# The product of resistivity and mean free path of elemental crystals: a screening study

We search 9 elemental crystals for a crystal whose product of resistivity and mean free path is 8.6 ×10⁻¹⁶ Ω m² to within 0.2 ×10⁻¹⁶ Ω m². Each candidate is calculated separately with WC, using FLEUR MaX-R8.1. All calculations start from structures previously relaxed with PBE. The Fermi velocity of each candidate is known from earlier calculations and is listed in the table below.

```
candidate  structure  mean Fermi velocity (×10⁵ m/s)
W                bcc                             8.0
Ir               fcc                             7.6
Ru               fcc                             6.6
Cu               fcc                            10.7
Li               fcc                             8.0
Pd               fcc                             2.8
Co               fcc                             3.7
Ag               fcc                            13.9
Ta               bcc                             5.9
```

Among elemental crystals, a higher Fermi velocity has mostly gone with a larger product of resistivity and mean free path in earlier results. This guides which candidate to try next.

The search begins with Pd, for which the product of resistivity and mean free path is 4.3 ×10⁻¹⁶ Ω m².

The result is too low. Going to a higher Fermi velocity leads us to W (Fermi velocity 8.0 ×10⁵ m/s), with a result of 8.3 ×10⁻¹⁶ Ω m².

Because the last result is too low, the next choice is Cu, a crystal with a higher Fermi velocity (10.7 ×10⁵ m/s). It gives 6.8 ×10⁻¹⁶ Ω m².

With Cu, the result moved the wrong way. The rule of thumb is only a rough guide, and the Fermi velocity is not all that matters. We carry on. Since the result is below the target, the next candidate should have a higher Fermi velocity. We choose Ag (13.9 ×10⁵ m/s), which gives 8.7 ×10⁻¹⁶ Ω m².

With this result inside the tolerance, the search stops here, after four runs.